This search runs through 11 films with (110) faces to find an ionisation energy of 4.59 eV, allowing 0.07 eV. Calculations with HSE06 in VASP 6.6.1 are done for one crystal at a time. The geometries come from an earlier relaxation with PBEsol. Earlier calculations provide the following band gap for the candidates.

```
candidate       crystal structure                    film  band gap (eV)
BaSrTe2(110)                    –  9 Å, Ba at the surface           2.26
CsI(110)                CsCl type                  12.7 Å           4.42
CdCN2(110)                  I-42d                   3.4 Å           3.70
KNaLi2Te2(110)               Pmma                   9.3 Å           2.82
AlSb(110)             zinc blende                   4.4 Å           2.03
Pb2SeS(110)                  P4mm                  15.3 Å           1.14
ZnSe(110)             zinc blende                  12.0 Å           2.89
SiGeO4(110)                I4_1md                   8.6 Å           4.96
GeSn(110)             zinc blende         4.3 Å, H-capped           2.26
VGaS4(110)                   Cmcm                  16.9 Å           1.50
HgS(110)              zinc blende                  10.4 Å           1.37
```

The choice is guided by earlier results for films with (110) faces. In these, a larger band gap mostly accompanies a higher ionisation energy.

1. Starting with HgS(110), the result is 6.05 eV.
2. A value above the target calls for a smaller band gap. The choice is Pb2SeS(110), whose band gap is 1.14 eV, and its result is 4.63 eV.

This crystal is the one sought, and the search ends.